We want the pressure at which Pt (fcc) has a shear modulus of 53.3 GPa, within 0.7 GPa. To find it, runs are made with PET-OMAD-S in UPET 0.3.1. Runs are possible at 0, 2.5, 5 and 10 GPa and at no other settings.

The search starts at 0 GPa. The result there is 39.7 GPa.

With the first run already at an end of the range and its value too low, there was just one direction left to go. Moving that way to 5 GPa gave 46.4 GPa.

Drawing a straight line through the last two results, we expect the target at about 10.1 GPa. The nearest setting we can use is 10 GPa. It gives 53.5 GPa.

That is close enough to the target to count, and the search ends here.